### Targeting a given mean nearest-neighbour distance within crystals that contain indium

To find a crystal with a mean nearest-neighbour distance of 2.0321 Å within 0.0500 Å among 14 crystals that contain indium, candidates are calculated one after another with MACE-MPA-0 in MACE.

The table gives the known mean atomic mass of every candidate.

| candidate | mean atomic mass (u) |
|---|---|
| GaInTeSe (P4/mbm) | 98 |
| ScGa2InN4 (P2/m) | 44 |
| Al6GaInB4As12 (P1) | 54 |
| ScAlIn2O6 (P-6m2) | 40 |
| MnIn2O4 (spinel) | 50 |
| InSn (R-3m) | 117 |
| Al2In3As5 (Imm2) | 77 |
| AlGaIn2O6 (R3) | 42 |
| ScGaIn2O6 (P-6m2) | 44 |
| LuYIn2 (Heusler) | 123 |
| InBP2 (P3m1) | 47 |
| AlInAg2Se4 (Ama2) | 84 |
| La2InRuO6 (I4/m) | 59 |
| InNi2 (P6_3/mmc) | 77 |

Among crystals that contain indium, a higher mean atomic mass mostly goes with a larger mean nearest-neighbour distance, according to earlier results. The search uses this trend to pick the next candidate.

Calculation starts with Al6GaInB4As12, whose mean nearest-neighbour distance comes out at 2.2694 Å. A value that is too high calls for a lower mean atomic mass, so ScAlIn2O6, whose mean atomic mass is 40 u, is calculated next, giving 2.0199 Å. The search therefore ends here, with this crystal as the one sought.